We look for the pressure at which the volume per atom of Ge2CO6 (C222) reaches 12.571 Å³, within 0.040 Å³, and answer this with PBE calculations in Quantum ESPRESSO. At present the workflow accepts just the settings 0, 2.5, 5 and 7.5 GPa.

The first result is 13.427 Å³, at 0 GPa. The current value is too high, and pressure lowers the volume per atom. The next run therefore uses 2.5 GPa and returns 13.137 Å³. The last two runs define a straight line that meets the target at roughly 7.4 GPa. We take 7.5 GPa, the nearest available setting, and obtain 12.583 Å³. The result matches 12.571 Å³ within the tolerance, and the search stops after three runs.